Using PBEsol in SIESTA, candidates among 10 crystals of space group Pm are calculated one by one until one has a minimum direct gap within 0.1 eV of 3.0 eV.

Known mean nearest-neighbour distances of the candidates, from earlier calculations, are listed below.

```
candidate,mean nearest-neighbour distance (Å)
Si7Ge,2.362
Si5GeN8,1.748
Si3Ge3N8,1.770
MgZn2CdS4,2.361
MgZn2CdTe4,2.672
Mg2ZnCdO4,1.996
MgZn2CdSe4,2.483
Zn3CdO4,1.987
YAl3N4,1.924
ScAlGa2N4,1.939
```

Since earlier results for crystals of space group Pm mostly pair a larger mean nearest-neighbour distance with a smaller minimum direct gap, this trend directs the search.

1. The search begins with MgZn2CdSe4, which gives 1.3 eV.
2. The result lies below the target, so Mg2ZnCdO4, whose mean nearest-neighbour distance is smaller at 1.996 Å, is tried. It gives 1.4 eV.
3. To bring the value up, Si5GeN8 is taken next, since its mean nearest-neighbour distance is smaller (1.748 Å). The result is 4.0 eV.
4. From the last two results, a linear estimate points to a mean nearest-neighbour distance of about 1.843 Å. Of the remaining crystals, Si3Ge3N8, at 1.770 Å, is nearest. It gives 3.3 eV.
5. Since the value is too high, the search moves to a larger mean nearest-neighbour distance. The choice is YAl3N4 (1.924 Å), which gives 3.0 eV.

Since this result meets the target within the tolerance, this crystal is the answer.